Locating a target volume per atom for SiPbP2 (P3m1) by scanning the pressure

This work finds, by PBE+D3(BJ) calculations with VASP, the pressure for which the volume per atom of SiPbP2 (P3m1) equals 21.1 Å³ to within 0.2 Å³. Within this study, simulations are restricted to 0, 2, 4 and 8 GPa.

Initially, at 0 GPa, the value is 25.4 Å³.

Physical reasoning sets the next step: pressure lowers the volume per atom. As the value is too high, the search continues at 2 GPa and obtains 24.0 Å³.

From a straight line through the two latest results, the target lies near 6.1 GPa. We use 8 GPa, the closest setting, and obtain 21.2 Å³.

Since this matches the target of 21.1 Å³ within the tolerance, no further runs are needed.